BaSi (Cmcm): choosing the biaxial strain in the (001) plane to reach a given strain normal to the plane

This section determines the biaxial strain in the (001) plane at which BaSi (Cmcm) has a strain normal to the plane of -1.1 %, to within 0.1 %, using PBEsol calculations in VASP. Only a fixed set of settings could be run, namely -3, -1.5, +1.5 and +3 %.

The first run, at -1.5 %, gave 0.7 %. The last result was too high, and because a crystal that is stretched in a plane usually gets thinner across it, the following run used +3 %. It returned -1.1 %. With this value inside the tolerance, I ended the search, having made two runs.